Among 13 films with (110) faces that contain selenium, I searched for one whose ionisation energy is 4.89 eV to within 0.06 eV. Each candidate was calculated separately with PBEsol in GPAW 26.7.0. From earlier calculations I already have the mean nearest-neighbour distance for every candidate, as shown in the following table.

```
candidate,crystal structure,film,mean nearest-neighbour distance (Å)
Pb3Te2Se(110),I4/mmm,9.5 Å,3.0419
Pb5TeSe4(110),C2/m,8.2 Å,2.8373
InCuSe2(110),I-42d,10.2 Å,2.4162
Cd3Te2Se(110),–,"14 Å, Se at the surface",2.6991
SrSe(110),rock salt,19.7 Å,3.0528
CsYHgSe3(110),Cmcm,4.1 Å,2.7290
SnSe(110),rock salt,4.2 Å,2.7427
SnSeS(110),I4_1md,10.6 Å,2.5687
BeSe(110),zinc blende,5.4 Å,2.1750
ZnCu2GeSe2S2(110),Pmn2_1,10.0 Å,2.2670
LiGaSe2(110),I-42d,10.4 Å,2.4099
TlCuSe2(110),I-42d,8.3 Å,2.4148
InAgSe2(110),I-42d,10.7 Å,2.5623
```

For films with (110) faces that contain selenium, earlier results show that a larger mean nearest-neighbour distance mostly goes with a lower ionisation energy, and I choose the next candidate on that basis.

I began with Cd3Te2Se(110), whose ionisation energy I calculated as 5.36 eV. To bring the value down, I picked Pb5TeSe4(110), with a larger mean nearest-neighbour distance (2.8373 Å), and got 4.68 eV. From a straight line through the last two results, the target lies at a mean nearest-neighbour distance of about 2.7946 Å. The run for SnSe(110), the nearest remaining candidate at 2.7427 Å, gave 4.81 eV. Linear estimate: mean nearest-neighbour distance of about 2.6845 Å. Nearest remaining candidate: CsYHgSe3(110), 2.7290 Å. Result: 4.93 eV. With this result inside the tolerance, I have found the crystal, after four runs.